The question is at which strain along a shortest lattice vector under uniaxial stress the ionisation energy of GeSnSb4Te8 (single layer) comes to 4.698 eV to within 0.007 eV. It is answered by calculations with PBE in VASP. Only the settings -1, 0, +1 and +2 % are available for the calculations.

At +2 % the first result is 4.838 eV. The first run used an end setting of the range and its result was too high, so only settings on one side remain. The next is 0 %, which gives 4.751 eV. Drawing a straight line through the two latest results puts the target near -1.2 %, so the next run is at -1 %. It gives 4.703 eV. With this result inside the tolerance, the search is concluded.